**Searching films with (001) faces that contain selenium for a given surface energy**

Among 14 films with (001) faces that contain selenium, the goal is a surface energy of 0.926 J/m², within 0.040 J/m². Candidates are calculated individually with r2SCAN using VASP. From earlier calculations, the mean nearest-neighbour distance of each candidate is already known:

| candidate | crystal structure | film | mean nearest-neighbour distance (Å) |
|---|---|---|---|
| MgSe(001) | rock salt | 10.9 Å | 2.67 |
| RhPSe(001) | P2_13 | 11.6 Å | 2.30 |
| PbSe(001) | rock salt | 9.3 Å | 2.99 |
| RbBSe3(001) | P2_1/c | 11.9 Å | 2.32 |
| Pd4Se(001) | P-42_1c | 11.3 Å | 2.46 |
| LuAgSe2(001) | P2_12_12_1 | 20.1 Å | 2.67 |
| PtSnSe(001) | P2_13 | 12.7 Å | 2.53 |
| CaSe(001) | rock salt | 14.7 Å | 2.94 |
| SnSe(001) | rock salt | 12.0 Å | 2.71 |
| BaSe(001) | rock salt | 6.7 Å | 3.21 |
| Ni3Se4(001) | C2/m | 10.5 Å | 2.31 |
| Pb3Se2S(001) | Immm | 19.2 Å | 2.95 |
| Cs2Se(001) | Pnma | 16.0 Å | 3.53 |
| YSe(001) | rock salt | 14.2 Å | 2.84 |

Earlier results show that, for films with (001) faces that contain selenium, those with a larger mean nearest-neighbour distance mostly have a lower surface energy. The choice of candidates follows this. First up is PbSe(001), and its surface energy is 0.282 J/m². Too low, so the next choice is RbBSe3(001), whose mean nearest-neighbour distance is smaller at 2.32 Å. The result is 0.313 J/m². That falls short, so the next candidate is RhPSe(001), with a smaller mean nearest-neighbour distance of 2.30 Å. Its result is 1.178 J/m². The value is above the target. A crystal with a larger mean nearest-neighbour distance is needed, so I took Ni3Se4(001) (mean nearest-neighbour distance of 2.31 Å), and it gives 0.918 J/m². So this is the one, and the search ends after four runs.